# Screening crystals of the Cu3Au type that contain palladium for a target minimum optical phonon frequency

Which of 9 crystals of the Cu3Au type that contain palladium has a minimum optical phonon frequency of 85.92 cm⁻¹, within 2.00 cm⁻¹? The minimum optical phonon frequency is calculated for one candidate at a time, with MACE-MPA-0 in MACE 0.3.16.

Earlier calculations give the mean nearest-neighbour distance of each candidate. The table lists these values.

| candidate | mean nearest-neighbour distance (Å) |
|---|---|
| FePd3 | 2.756 |
| Pd3Ru | 2.762 |
| LaPd3 | 3.006 |
| VPd3 | 2.766 |
| PdMo3 | 2.806 |
| Ag3Pd | 2.900 |
| Au3Pd | 2.905 |
| ScPd3 | 2.852 |
| Ni3Pd | 2.579 |

We choose candidates using a trend in earlier results for crystals of the Cu3Au type that contain palladium. In these, the minimum optical phonon frequency is mostly lower when the mean nearest-neighbour distance is larger. First, PdMo3 is calculated. The result is 129.73 cm⁻¹. Since the value is too high, we move to a larger mean nearest-neighbour distance. The candidate is LaPd3 (3.006 Å), which gives 78.44 cm⁻¹. This is under the target. Next is Au3Pd, with a smaller mean nearest-neighbour distance of 2.905 Å. The result is 86.01 cm⁻¹. The value fits the target within the tolerance. The search ends after three runs.